The question here is which of 11 crystals of three elements has an electronic permittivity of 2.32, to within 0.20. I calculated the electronic permittivity of the candidates one after another with PBEsol, using VASP. The following table gives the previously calculated minimum direct gap for each candidate.

| candidate | structure | minimum direct gap (eV) |
|---|---|---|
| Sr6TiO8 | Fm-3m | 3.3 |
| VInO4 | P2/c | 1.6 |
| LiBeN | P2_1/c | 2.8 |
| CsNaF2 | R-3m | 5.6 |
| YAlP2 | P3m1 | 1.5 |
| Y2Se2S | P-6m2 | 1.6 |
| KLiTe | P6_3/mmc | 2.4 |
| BeWO4 | F-43m | 4.9 |
| Sr2SiO4 | I4/mmm | 4.5 |
| TaAlO4 | Pbcn | 3.4 |
| GaAl3N4 | Pm | 3.4 |

Among crystals of three elements, a larger minimum direct gap has in earlier calculations mostly gone together with a lower electronic permittivity, and I relied on this to choose the next candidate. I began with GaAl3N4 and found an electronic permittivity of 4.84. The result lies above the target, which calls for a larger minimum direct gap. I took BeWO4, at 4.9 eV, and its calculation gave 2.46. This agrees with 2.32 within the tolerance, so no further candidates needed to be examined.